# Adjusting the density of states near the Fermi level of FeNi2Pt (P-6m2) by varying the strain along [1-100] under uniaxial stress

Which strain along [1-100] under uniaxial stress brings the density of states near the Fermi level of FeNi2Pt (P-6m2) to 1.045 states/eV per atom, within 0.003 states/eV per atom, was established by successive PBE calculations with SIESTA. Calculations are available only at -2.4, -1.2, 0, +1.2 and +2.4 %, so the search is confined to these settings.

The first calculation, at 0 %, gives 1.065 states/eV per atom. To learn how the value responds, a second run at +1.2 % follows the first, too high, result. It gives 1.094 states/eV per atom. Drawing a straight line through the last two points suggests a setting of about -0.8 %. The calculation at -1.2 %, the nearest possible value, gives 1.047 states/eV per atom. This is close enough to the target of 1.045 states/eV per atom, and the search ended after three runs.